### Matching a wanted density within a set of crystals that contain phosphorus

We search among 13 crystals that contain phosphorus for one with a density of 4.0 g/cm³. A difference of 0.1 g/cm³ is allowed. Each candidate is calculated in turn with r2SCAN in VASP.

The table gives the known mean atomic mass of each candidate.

```
candidate,mean atomic mass (u)
Mg2GeSnP4 (I-4),45
BPSe4 (I-4),60
In4AsP2N (R3m),76
BaCd2AsP (P4mm),94
Si2GeP4 (P2_1/m),36
AlGaInP3 (I4mm),51
Ba2SbPO6 (Fm-3m),52
BaBe2P2 (I4/mmm),43
MoP2 (P6_3/mmc),53
B2PN (Pmc2_1),17
Al2InP2N (Pm),41
Al3InAs2P2 (Pmm2),51
Al6As5P (Cm),47
```

Earlier results hold a useful hint for crystals that contain phosphorus. Those with a higher mean atomic mass tend to have a higher density. So the mean atomic mass guides the search. Our first choice is In4AsP2N. The calculated density is 5.3 g/cm³. This is too high. So we pick a crystal with a lower mean atomic mass: MoP2, with 53 u. It gives 5.8 g/cm³. Against the rule of thumb, MoP2 takes us away from the target. The mean atomic mass is not the only factor. The search continues. Since the last result was too high, a candidate with a lower mean atomic mass was taken. For Si2GeP4 (36 u), 2.7 g/cm³ was obtained. Linear estimate puts the mean atomic mass at about 43 u, so BaBe2P2 (43 u) is next. It gives 4.0 g/cm³. It is within the tolerance, so the search ends with this crystal.